Calculations with HSE06 in VASP 6.6.1, made one candidate at a time, are used to find which of 11 films with (11-20) faces that contain phosphorus reaches an electron affinity of 4.176 eV, within 0.040 eV. Each structure had first been relaxed with PBEsol, a separate method from that used for the calculations themselves. For each candidate, the band gap has already been calculated. Those values are as follows.

```
candidate             crystal structure                     film  band gap (eV)
Cd2PCl(11-20)                      P3m1                    8.6 Å           1.70
Al3In2P5(11-20)                     R3m                    6.0 Å           1.18
GaTlAsP(11-20)                      R3m                    4.1 Å           1.88
Zn7Al7As2P5S7(11-20)                  –  13 Å, As at the surface           2.54
Ga4InP5(11-20)                      R3m                    3.9 Å           2.53
AlInAsP(11-20)                     P3m1                    6.1 Å           1.73
Ga2InAs2P(11-20)                   P3m1                    8.1 Å           1.78
In3As2P(11-20)                     P3m1                    4.3 Å           2.26
B2PN(11-20)                         R3m                    7.2 Å           1.05
Ga3SbAsP(11-20)                    P3m1                    4.1 Å           2.13
MgZnPI(11-20)                      P3m1                    4.3 Å           3.11
```

Looking at earlier results for films with (11-20) faces that contain phosphorus, a larger band gap generally comes with a smaller electron affinity. This trend, limited to films with (11-20) faces that contain phosphorus, shapes the search. The first candidate is MgZnPI(11-20), with an electron affinity of 2.964 eV. Since the value is below the target, a crystal with a smaller band gap comes next. AlInAsP(11-20), whose band gap is 1.73 eV, yields 4.165 eV. That settles it: this is the crystal that meets the target of 4.176 eV.